# A target electron affinity among sheets that contain selenium

Here we have 10 sheets that contain selenium, and we want the one whose electron affinity is 3.710 eV, give or take 0.050 eV. The electron affinity of each candidate gets calculated with revPBE in GPAW, one after the other. The table below lists the band gap of each candidate, known from earlier calculations.

| candidate | band gap (eV) |
|---|---|
| HfSe2 | 0.741 |
| WSe2 | 1.496 |
| PtSe2 | 1.364 |
| Bi2Te2Se | 0.886 |
| ZnAl2Se4 | 1.055 |
| WMoSe4 | 1.410 |
| SnSe | 1.116 |
| Sc2Te2Se | 0.518 |
| MoSe2 | 1.386 |
| ZrSe2 | 0.581 |

Because earlier results for sheets that contain selenium show a larger band gap mostly paired with a smaller electron affinity, the band gap guides which candidate to try.

Starting with WSe2, we get an electron affinity of 3.513 eV.

Below the target. Next is MoSe2, whose band gap is smaller at 1.386 eV, giving 3.857 eV.

Taking a straight line through the last two results, the target lands at a band gap near 1.433 eV, so we try WMoSe4, at 1.410 eV, and get 3.720 eV.

Here we have it: this crystal is the one we wanted.